This part of the data set looks for a crystal among 14 crystals that contain nitrogen whose band gap is 3.6 eV, to within 0.1 eV. Candidates are calculated one after the other with r2SCAN in VASP. The geometries come from an earlier relaxation with PBE and were kept as they were for the present calculations.

For every candidate, the mean atomic mass is known in advance and is listed in the following table.

| candidate | mean atomic mass (u) |
|---|---|
| Al3InN4 (C2/m) | 31 |
| Sc3AlIn2N6 (P3m1) | 40 |
| Al2GaBN4 (Cm) | 24 |
| B2AsN (R3m) | 28 |
| Ta5VC2N4 (Cm) | 86 |
| SiGe3Sn2N8 (Pm) | 43 |
| Al3InN4 (P3m1) | 31 |
| Pd2IN (P4_2) | 88 |
| EuSnAsN (P3m1) | 90 |
| AlN (zinc blende) | 20 |
| ScInN2 (C2) | 47 |
| Sc3InN4 (Pmmm) | 38 |
| Ge3P2N2 (Pm) | 44 |
| YSc2In2N5 (Imm2) | 48 |

For crystals that contain nitrogen, earlier results show that the mean atomic mass and the band gap mostly move in opposite directions, with a higher mean atomic mass usually meaning a smaller band gap. This pattern guided which candidates were tried. For Ge3P2N2, the first crystal tried, the result is 0.0 eV. The value falls short, so AlN is calculated next, as its mean atomic mass of 20 u is lower. This gives 3.9 eV. Drawing a straight line through the two most recent results places the target near a mean atomic mass of 22 u. The nearest remaining candidate is Al2GaBN4 (24 u), which yields 3.5 eV. This crystal is therefore the one the search was looking for, found after three runs.